**Identification of a crystal with a specified Debye temperature among crystals of three elements**

The objective was a Debye temperature of 419.4 K, within 20.0 K, from one of 14 crystals of three elements. Candidates were calculated one after another in UPET with PET-OMAD-S.

The candidates and their known mean atomic mass were as follows.

```json
[
  {"candidate": "TaWMo2 (P2/m)", "mean atomic mass (u)": 139.2},
  {"candidate": "Si5Ge3Sn4 (Cm)", "mean atomic mass (u)": 69.4},
  {"candidate": "BeSnAs2 (I-42d)", "mean atomic mass (u)": 69.4},
  {"candidate": "TiNbN2 (R3m)", "mean atomic mass (u)": 42.2},
  {"candidate": "Zr3TiC4 (Pm-3m)", "mean atomic mass (u)": 46.2},
  {"candidate": "In2AsP (I-42d)", "mean atomic mass (u)": 83.9},
  {"candidate": "WMoN2 (Pmm2)", "mean atomic mass (u)": 77.0},
  {"candidate": "Hf3Cu4As2 (P-62m)", "mean atomic mass (u)": 104.4},
  {"candidate": "B2PN (P-4m2)", "mean atomic mass (u)": 16.7},
  {"candidate": "Sc2AlGa (P4/mmm)", "mean atomic mass (u)": 46.7},
  {"candidate": "NiAsSe (P2_13)", "mean atomic mass (u)": 70.9},
  {"candidate": "Si5Ge6Pb (Pmm2)", "mean atomic mass (u)": 65.3},
  {"candidate": "Al2InAs3 (P3m1)", "mean atomic mass (u)": 65.6},
  {"candidate": "Zr3HfGa2 (Fmm2)", "mean atomic mass (u)": 98.6}
]
```

Among crystals of three elements, earlier data showed mean atomic mass and Debye temperature mostly moving in opposite directions: a higher mean atomic mass usually meant a lower Debye temperature. Candidates were picked accordingly.

Run one was done for Si5Ge3Sn4 and gave 268.5 K.

Since the value fell short of the target, Sc2AlGa was chosen for its lower mean atomic mass of 46.7 u. The result was 387.6 K.

The last two results, joined by a straight line, indicated a mean atomic mass of roughly 40.6 u. The next candidate was TiNbN2 (42.2 u), giving 418.5 K.

This crystal fulfilled the target, 419.4 K, and the search ended after three runs.